### Finding the biaxial strain in the (001) plane that gives VO2 (rutile) the in-plane stress we want

To find the biaxial strain in the (001) plane at which the in-plane stress of VO2 (rutile) comes to 8.3 GPa (within 1.0 GPa), I did a series of PBE calculations with VASP. The setup allows runs at -2.4, -1.2, +1.2 and +2.4 %, but not at any other setting.

First I tried −1.2 % and got −5.2 GPa. With the current value too low, and given that more stretching needs more tensile stress, the sensible next step was +1.2 %. It produced 4.7 GPa.

From a linear estimate through the last two runs, the target should be at about +2.1 %. At +2.4 %, the nearest available setting, the result was 8.8 GPa. This lands close enough to the target of 8.3 GPa, and the search ended after three runs.

The table that follows lists the same runs again, in the order in which they were made.

| strain (%) | in-plane stress (GPa) |
|---|---|
| −1.2 | −5.2 |
| 1.2 | 4.7 |
| 2.4 | 8.8 |